The question here is which strain along [001] under uniaxial stress brings the transverse strain of TiRh (P4/mmm) to 1.32 %, within 0.10 %. I ran PBEsol in SIESTA 5.4.2 to find it. The available runs cover -3, -1.5, +1.5 and +3 % and nothing in between.

I start at +3 % and get -1.17 %.

At this point the value was too low, and it is known that a crystal that is stretched in one direction usually shrinks across it. Following that, I tried -1.5 %, which gave 0.65 %.

A straight line through the last two runs reaches the target at about -3.2 %. The nearest setting available is -3 %, which gives 1.35 %.

This lies close enough to the target of 1.32 %, and I stopped after three runs.